We seek the share of In replaced by Sc that brings the mean nearest-neighbour distance of InN (zinc blende) to 2.124 Å. The tolerance is 0.001 Å. Calculations use SevenNet-0 in SevenNet 0.13.0. Calculations are available only at 0, 25, 50, 75 and 100 %.

At 100 %, the result is 2.121 Å.

The search began at an end of the available settings. That result falls short of the target. The next candidate is 50 %, on the only side left. It yields 2.132 Å.

A straight line through the last two points meets the target near 86 %. We take 75 %, the nearest setting, which gives 2.124 Å.

This is within the tolerance of the target, so the search stops.

The runs are summarized below in the order performed.

| share replaced (%) | mean nearest-neighbour distance (Å) |
|---|---|
| 100 | 2.121 |
| 50 | 2.132 |
| 75 | 2.124 |